At which biaxial strain in the (0001) plane does the Fermi velocity of TaSe2 (R-3m) reach 5.4 ×10⁵ m/s, within 0.1 ×10⁵ m/s? Calculations with r2SCAN+D3(BJ) in GPAW answer this. The choice is limited to -1.6, -0.8, 0, +0.8 and +1.6 %, since these are the only settings at which runs can be made.

Starting at 0 %, the calculation gives 5.0 ×10⁵ m/s. This lies below the target. To see which way the value moves, a second run is made at −1.6 %, which gives 5.4 ×10⁵ m/s. The target, 5.4 ×10⁵ m/s, is reached within the tolerance, so the search ends.